Searching among crystals that contain tungsten for a given phonon-limited resistivity at 300 K

Among 16 crystals that contain tungsten, we seek one whose phonon-limited resistivity at 300 K is 63.96 μΩ cm, to within 0.40 μΩ cm. Each candidate is calculated in turn with PBEsol, using the unnamed plane-wave code.

The Fermi velocity of each candidate is known from earlier calculations and is listed in the following table.

<table>
<tr><th>candidate</th><th>structure</th><th>mean Fermi velocity (×10⁵ m/s)</th></tr>
<tr><td>TaWMo2</td><td>F-43m</td><td>7.5</td></tr>
<tr><td>VWN2</td><td>P-6m2</td><td>4.5</td></tr>
<tr><td>TaW3</td><td>Cmmm</td><td>7.5</td></tr>
<tr><td>VW</td><td>Cmmm</td><td>5.1</td></tr>
<tr><td>NbWMo2</td><td>P2/m</td><td>7.5</td></tr>
<tr><td>TaW3</td><td>P4/mmm</td><td>7.7</td></tr>
<tr><td>PtWMo2</td><td>P4/mmm</td><td>6.1</td></tr>
<tr><td>NbW2</td><td>CdI2 type</td><td>8.0</td></tr>
<tr><td>V3W</td><td>Fm-3m</td><td>4.4</td></tr>
<tr><td>TiTaW2</td><td>Heusler</td><td>5.4</td></tr>
<tr><td>PtIrWMo</td><td>Pmmm</td><td>4.9</td></tr>
<tr><td>TaNb2W</td><td>Heusler</td><td>6.3</td></tr>
<tr><td>TiAlCuW</td><td>F-43m</td><td>2.2</td></tr>
<tr><td>Ru2WMo</td><td>P4/mmm</td><td>5.3</td></tr>
<tr><td>Nb3W</td><td>P4/mmm</td><td>5.6</td></tr>
<tr><td>TaW2Mo</td><td>P4/mmm</td><td>7.9</td></tr>
</table>

Among crystals that contain tungsten, a higher Fermi velocity has mostly gone together with a lower phonon-limited resistivity at 300 K in earlier results. We use this tendency to choose among the candidates.

The first candidate is NbWMo2. Its phonon-limited resistivity at 300 K comes out as 4.34 μΩ cm. Since the value is too low, the next candidate should have a lower Fermi velocity. We choose V3W (4.4 ×10⁵ m/s), which gives 12.23 μΩ cm. Too low a value calls for a lower Fermi velocity. The next candidate is TiAlCuW, at 2.2 ×10⁵ m/s, and it yields 63.74 μΩ cm. The value is within the tolerance of the target, and this crystal is the one sought.